Screening crystals that contain phosphorus for their minimum direct gap

Which of 11 crystals that contain phosphorus has a minimum direct gap of 0.790 eV, within 0.080 eV? To find out, the minimum direct gap is calculated with PW91 in Quantum ESPRESSO for one candidate at a time. As a guide, the following table lists the known mean atomic mass of each candidate.

| candidate | mean atomic mass (u) |
|---|---|
| BaLiP (P-6m2) | 58 |
| Al3AsP2 (P3m1) | 36 |
| GaInP2 (P3m1) | 62 |
| Al4GaP5 (I-4m2) | 33 |
| AlP (zinc blende) | 29 |
| Y3BePS4 (P-43m) | 48 |
| Na2LiInP2 (P-4m2) | 38 |
| InP (wurtzite) | 73 |
| Al2InAs2P (I-4m2) | 58 |
| Ga2AsP (P-4m2) | 61 |
| InP (zinc blende) | 73 |

Earlier results for crystals that contain phosphorus show that those with a higher mean atomic mass mostly have a smaller minimum direct gap. We use this to guide the choice among the candidates. We begin with InP (wurtzite), whose minimum direct gap comes out at 0.448 eV. The result lies below the target, and we therefore turn to a crystal with a lower mean atomic mass: GaInP2, whose mean atomic mass is 62 u. It gives 0.451 eV. To raise the value, the next candidate is BaLiP, with a lower mean atomic mass, namely 58 u. Its result is 0.737 eV. This value lies within the tolerance of the target, so this crystal is the one we were looking for.